**Setting the pressure to reach a wanted density for CoIrRu (P3m1)**

The task: find the pressure at which CoIrRu (P3m1) has a density of 15.500 g/cm³, give or take 0.030 g/cm³. Each trial is a PBEsol calculation run in the unnamed code. Keep in mind that results can be obtained for 0, 3, 6 and 12 GPa only, so those are the settings we can check.

Run one is at 0 GPa and yields 15.295 g/cm³. So far the result is too low. Here it helps that pressure raises the density. Following that, we move to 3 GPa, which gives 15.441 g/cm³. Still short of the target after a step in the right direction. We try 6 GPa, further on, and get 15.583 g/cm³. The search ends without a match. The target of 15.500 g/cm³ falls between 3 GPa and 6 GPa, two neighbouring settings, and neither is close enough. The better of them is 3 GPa, at 15.441 g/cm³. A straight line between their results crosses the target at about 4.2 GPa.